The aim is to find the strain along [100] under uniaxial stress at which the transverse strain of Sr2TaFeO6 (P4/mmm) reaches 0.21 %, within 0.04 %, using r2SCAN calculations in VASP 6.6.1. At present, the calculations can be carried out at -1.6, -0.8, +0.8 and +1.6 % only.

At +0.8 %, the first result is −0.19 %.

At present the value is too low. Physics tells us that a crystal that is stretched in one direction usually shrinks across it, so −0.8 % comes next. Its result is 0.20 %. This lies within the tolerance, so the search ends here.